To locate the biaxial strain in the (0001) plane giving a density of states near the Fermi level of 0.500 states/eV per atom (within 0.005 states/eV per atom) for NbWSe3S (P3m1), a series of PBE+D3(BJ) calculations was run in GPAW. The grid of settings comprised -3, -2, -1 and 0 % only.

Starting at -3 %, we obtained 0.551 states/eV per atom. Since the result from the extreme setting used first was too high, all remaining candidates lay on one side of it. The run with -1 % followed and yielded 0.468 states/eV per atom.

From the last two points, a linear estimate put the target at roughly -1.8 %. The closest setting, -2 %, was used next and gave 0.500 states/eV per atom. The value was within the tolerance, and the search was complete after three runs.